# Which of the crystals that contain lead has the wanted mean nearest-neighbour distance?

Which of 13 crystals that contain lead has a mean nearest-neighbour distance of 2.4228 Å, within 0.0400 Å? We calculate the mean nearest-neighbour distance with PBEsol in VASP, one candidate at a time.

We already have the mean atomic mass for each crystal, as follows.

```
candidate                  mean atomic mass (u)
TaGe2Pb (Pmm2)                              133
ZnPb4TeSe4 (P3m1)                           134
MgPbO3 (cubic perovskite)                    56
SiPbC2 (P6_3mc)                              65
Pb3Te2S (I4/mmm)                            151
BaZr3Pb2O9 (Amm2)                            65
PbBrCl (P4/nmm)                             108
Zn4PbSe2S3 (I4mm)                            72
PbH4 (Cmcm)                                  42
SiPbO3 (cubic perovskite)                    57
Pb3SeO2 (I4/mmm)                            122
Ba3Pb2O7 (I4/mmm)                            78
Si7Ge2Pb (R3m)                               55
```

We can use a trend from earlier results for crystals that contain lead: those with a higher mean atomic mass mostly show a larger mean nearest-neighbour distance.

PbH4 is the first candidate. Its result is 1.1292 Å. The result is too low. Going to a higher mean atomic mass leads us to ZnPb4TeSe4 (mean atomic mass 134 u), with a result of 2.7955 Å. A linear estimate from the last two results places the target near a mean atomic mass of 113 u. The nearest remaining candidate is PbBrCl (108 u), which yields 2.9021 Å. This goes against the rule: PbBrCl is further from the target, not closer. The mean atomic mass evidently does not decide everything, and the search goes on. Because the last result is too high, the next choice is Zn4PbSe2S3, a crystal with a lower mean atomic mass (72 u). It gives 2.4493 Å. The result is within the tolerance, so this is the crystal we were looking for.